### Finding the biaxial strain in the (0001) plane at which TiAl3O6 (R3) reaches a given volume per atom

We seek the biaxial strain in the (0001) plane at which TiAl3O6 (R3) has a volume per atom of 9.32 Å³, to within 0.01 Å³. The volume per atom is calculated with PBEsol using GPAW 26.7.0. Consider only 0, +0.75, +1.5 and +2.25 %, since runs at any other setting are not possible here.

The run at +0.75 % returns 9.23 Å³. The current result is too low. It is known that stretching a crystal usually gives it more volume. The search therefore moves to +2.25 %, which gives 9.41 Å³. Drawing a straight line through the last two results puts the target near +1.50 %. The closest setting available is +1.5 %. It gives 9.32 Å³. This lies within the tolerance, and the search ends.

All runs are tabulated below in the order performed.

| strain (%) | volume per atom (Å³) |
|---|---|
| 0.75 | 9.23 |
| 2.25 | 9.41 |
| 1.5 | 9.32 |